Screening crystals of space group Amm2 that contain selenium for a specified mean nearest-neighbour distance

Of 13 crystals of space group Amm2 that contain selenium, which reaches a mean nearest-neighbour distance of 2.6577 Å, within 0.0300 Å? Calculations with MACE-MPA-0 in MACE answer this, one candidate at a time.

The candidates and their known mean atomic mass are as follows.

```
candidate      mean atomic mass (u)
BaTiSe3                       84.42
InSb3Se2O4                    70.20
Mg3HgSe2S2                    61.95
MgSnSeC                       58.50
AlGaIn6Se8                    88.59
Cd2SeSO8                      38.65
InCuSe2                       84.08
ZrTiSeS3                      52.37
MoTeSeO9                      37.21
ZrTiSe3S                      68.01
AlAgSe2                       73.20
Zn2Cu4GeSnSe8                 75.50
La4Se3O4                      77.87
```

Earlier results for crystals of space group Amm2 that contain selenium show that a higher mean atomic mass mostly goes with a larger mean nearest-neighbour distance. This guides the choice of candidates. The search starts with InCuSe2, which gives 2.5043 Å. The value falls short of the target, so the next candidate has a higher mean atomic mass. AlGaIn6Se8, at 88.59 u, gives 2.6498 Å. The result is within the tolerance. This crystal is the one sought, found after two runs.